**Screening crystals that contain tin for a chosen volume per atom**

One at a time, 12 crystals that contain tin are calculated with rev-vdW-DF2 in Quantum ESPRESSO until one has a volume per atom of 33.156 Å³, within 0.500 Å³.

For all candidates the mean atomic mass is known beforehand:

\begin{tabular}{lrr}
\hline
candidate & structure & mean atomic mass (u) \\
\hline
WSnS4 & Pmn2\_1 & 72 \\
ZrSnF6 & P2/c & 40 \\
Sn2SeS & Pmc2\_1 & 87 \\
ZrSn2Se3S3 & P3m1 & 74 \\
ZnSnO2 & P4mm & 54 \\
WSnSe4 & P2/m & 103 \\
SnPbTe2 & Amm2 & 145 \\
CdCuSn2O4 & P4mm & 60 \\
HgSnS2 & R3m & 96 \\
GeSn2Se6 & P-31m & 87 \\
ZrSn2Se6 & C2/m & 89 \\
SnSe & Cmcm & 99 \\
\hline
\end{tabular}

The choice is guided by earlier results for crystals that contain tin: where the mean atomic mass is higher, the volume per atom is mostly larger as well. The first candidate is Sn2SeS, with a volume per atom of 26.200 Å³. The value is too low, so WSnSe4 is tried next for its higher mean atomic mass of 103 u. It gives 24.089 Å³. Moving to WSnSe4 took the result away from the target, so the mean atomic mass is only a rough guide. The search goes on. Since the value is too low, the next choice is SnPbTe2, whose mean atomic mass is higher at 145 u. The result is 32.919 Å³. This is the crystal that was looked for, and the search ends.